### Setting the mean nearest-neighbour distance of HfTiO4 (I-4m2) by pressure

At which pressure does the mean nearest-neighbour distance of HfTiO4 (I-4m2) come to 1.9752 Å, within 0.0030 Å? Calculations with SevenNet-l3i5 in SevenNet answer this. Calculations can be carried out for 0, 2.5, 5 and 10 GPa only, and at no other setting.

The search starts at 0 GPa, which gives 1.9977 Å. Status: too high. Because pressure usually brings the atoms closer together, the search moves to 5 GPa, which yields 1.9807 Å. The result moved toward the target but did not reach it, so the search continues to 10 GPa, which gives 1.9654 Å. The results for the adjacent settings 5 GPa and 10 GPa enclose 1.9752 Å, yet each lies outside the tolerance. The closest result belongs to 5 GPa and amounts to 1.9807 Å. Joining the two results by a straight line gives an estimate of about 6.8 GPa for the target.